# Finding the pressure that gives KLaHfTiO6 (F-43m) a desired minimum direct gap

At which pressure does the minimum direct gap of KLaHfTiO6 (F-43m) come to 2.885 eV, within a tolerance of 0.008 eV? To answer this, a series of r2SCAN calculations was run in VASP 6.6.1. Calculations are available only at 0, 3, 6, 9 and 12 GPa, so the answer can be given only in terms of these settings.

The first run, at 12 GPa, gives 3.011 eV. The opening run used a setting at the limit of the range, and its value turned out to be too high. This left only one side of the range open, so the search moved on to 9 GPa, where the value was 2.977 eV. Drawing a straight line through the two most recent runs places the target at roughly 0.9 GPa, so the next run is made at the nearest available setting, 0 GPa, and gives 2.859 eV. A straight line through the last two runs reaches the target at about 2.0 GPa. The nearest available setting is 3 GPa, which gives 2.901 eV. At this point the search stops without success. The results for 0 GPa and 3 GPa enclose the target of 2.885 eV, yet these neighbouring settings both miss the tolerance. Of the two, 3 GPa comes closest with 2.901 eV, and a linear estimate between them puts the target at approximately 1.9 GPa.

The runs described above are collected in the table below, in the order in which they were carried out.

| pressure (GPa) | minimum direct gap (eV) |
|---|---|
| 12 | 3.011 |
| 9 | 2.977 |
| 0 | 2.859 |
| 3 | 2.901 |